## Locating a given transverse speed of sound among crystals of space group Fm-3m

The aim was to find which of 12 crystals of space group Fm-3m had a transverse speed of sound of 1.527 km/s, within 0.080 km/s. The transverse speed of sound was calculated with r2SCAN in VASP for one candidate at a time.

For all candidates, the mean atomic mass was available beforehand. The values are listed below.

| candidate | mean atomic mass (u) |
|---|---|
| Ca2NbAlO6 | 29.6 |
| Ba2ZrTiO6 | 51.0 |
| Cs2InAgBr6 | 96.8 |
| Ca6SiSnN2 | 41.5 |
| Ba2YTaO6 | 64.1 |
| Ca6SnPbO2 | 59.8 |
| Ba2NbAlO6 | 49.1 |
| Ba2MnMoO6 | 52.2 |
| CaNb2O6 | 35.8 |
| Sr2NbAlO6 | 39.1 |
| Sr6BiSbN2 | 88.4 |
| Sr2FeBiO6 | 53.6 |

Earlier work on crystals of space group Fm-3m had shown a general tendency for a higher mean atomic mass to accompany a lower transverse speed of sound, and the search followed this tendency. The search began with Ca2NbAlO6, which gave a transverse speed of sound of 5.106 km/s. Being too high, the result led to the choice of Cs2InAgBr6, a crystal with a higher mean atomic mass of 96.8 u, which yielded 1.534 km/s. With this result the search was complete, as the crystal met the target.